Screening crystals that contain gallium by band gap

We look for a crystal among 11 crystals that contain gallium with a band gap of 0.85 eV. A deviation of up to 0.10 eV is accepted. Each candidate is calculated separately with GPAW at the rSCAN level. The geometries come from an earlier relaxation with PBEsol. Each candidate comes with a known mean atomic mass, shown here.

```json
[
  {"candidate": "GaIn5Sb3As3 (Cm)", "mean atomic mass (u)": 103},
  {"candidate": "ScAlGaBiO6 (R3)", "mean atomic mass (u)": 45},
  {"candidate": "Al2GaAsP2 (I-4m2)", "mean atomic mass (u)": 43},
  {"candidate": "Al2GaSb3 (P3m1)", "mean atomic mass (u)": 81},
  {"candidate": "NaGaGe2O6 (C2/c)", "mean atomic mass (u)": 33},
  {"candidate": "SrGa4 (I4/mmm)", "mean atomic mass (u)": 73},
  {"candidate": "Ga2InAs3 (I-4m2)", "mean atomic mass (u)": 80},
  {"candidate": "Al2Ga3InP6 (P-4m2)", "mean atomic mass (u)": 47},
  {"candidate": "Ga2Cu (antifluorite)", "mean atomic mass (u)": 68},
  {"candidate": "AlGaCu2O4 (P-3m1)", "mean atomic mass (u)": 36},
  {"candidate": "AlGaIn4As2P4 (C222)", "mean atomic mass (u)": 69}
]
```

The choice is guided by earlier results for crystals that contain gallium. They show that a higher mean atomic mass mostly comes with a smaller band gap. The first candidate is GaIn5Sb3As3. Its band gap comes out as 0.00 eV. Below target. The next choice is Al2GaSb3, with a lower mean atomic mass of 81 u. Its result is 0.89 eV. This is the crystal the search was after. It took two runs to find it.